We want to find the strain along [100] under uniaxial stress at which W2MoSi6 (C2/m) has a volume per atom of 13.53 Å³, allowing a tolerance of 0.01 Å³. The calculations use PET-OMat-S in UPET 0.3.1. We were able to run the calculations at -1.5, -0.75, 0, +0.75 and +1.5 %, and at no other settings.

The first run, at 0 %, gives 13.64 Å³. With the value too high, the choice of the next setting follows from the fact that stretching a crystal usually gives it more volume. Accordingly, -1.5 % is tried next, and it yields 13.52 Å³. Since this matches the target of 13.53 Å³ within the tolerance, no further runs are needed.